Using Quantum ESPRESSO and PBEsol, the mean nearest-neighbour distance is calculated for candidates from a set of 9 crystals of three elements, one at a time, until a value within 0.03 Å of 2.60 Å is found.

For guidance, the previously known mean atomic mass of each candidate is listed.

\begin{tabular}{lr}
\hline
candidate & mean atomic mass (u) \\
\hline
Ti2WN3 (I4/mmm) & 53.60 \\
MgVO2 (C2/m) & 26.81 \\
AlAuO2 (R-3m) & 63.99 \\
NiIr2Si6 (Immm) & 67.96 \\
MnCdTe2 (P-3m1) & 105.64 \\
Ga3As2P (P6\_3mc) & 65.00 \\
In4As3P (P-4m2) & 89.38 \\
LaAlO3 (R-3) & 42.78 \\
Au3Pd4Sn2 (P-3m1) & 139.33 \\
\hline
\end{tabular}

Among crystals of three elements, a higher mean atomic mass has mostly gone with a larger mean nearest-neighbour distance in earlier results. The next candidate is chosen on this basis. For Ti2WN3, the first crystal calculated, the mean nearest-neighbour distance comes out as 2.09 Å. Since the value falls short of the target, the search moves to a higher mean atomic mass. MnCdTe2, at 105.64 u, gives 2.89 Å. A straight line through the last two results puts the target at a mean atomic mass of about 86.78 u. Of the remaining candidates, In4As3P (89.38 u) comes nearest. It gives 2.61 Å. The search is complete: the crystal sought has been identified after three runs.